## Which of the crystals that contain barium reaches the wanted maximum zone-centre phonon frequency without LO shift

Using VASP 6.6.1 with PBEsol, the workflow calculates the maximum zone-centre phonon frequency without LO shift of 8 crystals that contain barium one by one until it finds a value of 131 cm⁻¹, within 20 cm⁻¹.

The following table lists the known mean atomic mass of each candidate.

\begin{tabular}{lrr}
\hline
candidate & structure & mean atomic mass (u) \\
\hline
BaTaSbO6 & P312 & 59.6 \\
BaTi2PbO6 & Pmm2 & 53.6 \\
BaSr2O3 & P-3m1 & 60.1 \\
BaSrBi6 & P4/mmm & 184.9 \\
BaCaMgTeO6 & F-43m & 42.5 \\
BaO & NiAs type & 76.7 \\
Ba2IN & R-3m & 103.9 \\
Ba3Y2S6 & I4/mmm & 71.1 \\
\hline
\end{tabular}

Earlier results for crystals that contain barium indicate that a higher mean atomic mass mostly goes with a lower maximum zone-centre phonon frequency without LO shift, and the workflow uses this to choose among the candidates.

1. The first calculation, for BaCaMgTeO6, yields 768 cm⁻¹.
2. Since the result lies above the target, a crystal with a higher mean atomic mass is taken next: BaSrBi6, at 184.9 u, which gives 118 cm⁻¹.

Since the result lies within the tolerance around the target of 131 cm⁻¹, this crystal is the one sought, and the search is complete.